This section searches 12 crystals of four elements for one with a maximum zone-centre phonon frequency without LO shift of 858 cm⁻¹ within 20 cm⁻¹. Each candidate's maximum zone-centre phonon frequency without LO shift is calculated in turn with SevenNet-0, using SevenNet. The candidates and their mean nearest-neighbour distance, as obtained in earlier calculations, are tabulated below.

```
candidate    structure  mean nearest-neighbour distance (Å)
Fe5Co2Pd2Pt       Amm2                                2.499
ZrHfGe2O8        I-4m2                                1.828
HgSnTeSe          Ima2                                2.846
CaZn6CdS8        P-42m                                2.412
CaOsSeO2        P4/mmm                                2.256
NaTi2BiO6        I-42m                                2.071
KVAg2F6          Fm-3m                                2.207
Sr6CSN2         P4/mmm                                2.720
CaInAsO         P6_3mc                                2.310
SrCaHf2O6         Pmm2                                2.144
Ca2ZrRuO6         C2/m                                2.091
Cs2LiLaF6        Fm-3m                                2.434
```

Among crystals of four elements, a larger mean nearest-neighbour distance has mostly gone with a lower maximum zone-centre phonon frequency without LO shift in earlier results. This trend is used to choose which candidate to try.

The first candidate is NaTi2BiO6, whose maximum zone-centre phonon frequency without LO shift comes out at 770 cm⁻¹.

With the value below the target, a candidate with a smaller mean nearest-neighbour distance is needed, and ZrHfGe2O8 (1.828 Å) gives 847 cm⁻¹.

That matches the target of 858 cm⁻¹ to within tolerance, so this crystal is the one sought, found after two runs.